The question is at which biaxial strain in the (110) plane the density of NbP (I4_1md) reaches 6.60 g/cm³, within 0.03 g/cm³. This is answered by calculations with PBE in VASP. The available settings are limited to -3, -1.5, 0, +1.5 and +3 %.

A first calculation was made at −3 %, giving 6.75 g/cm³. The value so far is too high. Since stretching a crystal usually lowers its density, the next run uses 0 %, which gives 6.44 g/cm³. From a straight line through the two most recent results, the target should be met near −1.5 %. The run was made at −1.5 %, the nearest possible setting, giving 6.59 g/cm³. The result is close enough to the target of 6.60 g/cm³, and three runs were needed in total.